# The maximum zone-centre phonon frequency without LO shift of crystals of space group P4/mmm: a screening for a specified value

This search aims to identify, among 8 crystals of space group P4/mmm, one whose maximum zone-centre phonon frequency without LO shift equals 202 cm⁻¹ within 20 cm⁻¹. The maximum zone-centre phonon frequency without LO shift of each candidate is computed individually with MACE-MPA-0 in MACE.

Values of the volume per atom from earlier calculations are available for all candidates and are collected below.

```
candidate  volume per atom (Å³)
Sr2FeNiO6                11.958
FeCoIr6                  13.854
SrHfZn2                  22.837
MgTiIn2O6                12.072
Y6ZnInC2                 23.391
NaTi2BiO6                11.894
Ca2FeSnO6                12.525
Ti4Ag3Ir                 16.916
```

The choice of the next candidate is guided by earlier results for crystals of space group P4/mmm, in which a larger volume per atom is mostly accompanied by a lower maximum zone-centre phonon frequency without LO shift. The first candidate is Ca2FeSnO6, with a calculated maximum zone-centre phonon frequency without LO shift of 774 cm⁻¹. Since the value exceeds the target, the next candidate should have a larger volume per atom. The calculation for SrHfZn2, whose volume per atom is 22.837 Å³, gives 141 cm⁻¹. Since the value falls short of the target, the next candidate should have a smaller volume per atom. The calculation for Ti4Ag3Ir, whose volume per atom is 16.916 Å³, gives 218 cm⁻¹. With this result inside the tolerance, the search identifies this crystal as the one sought.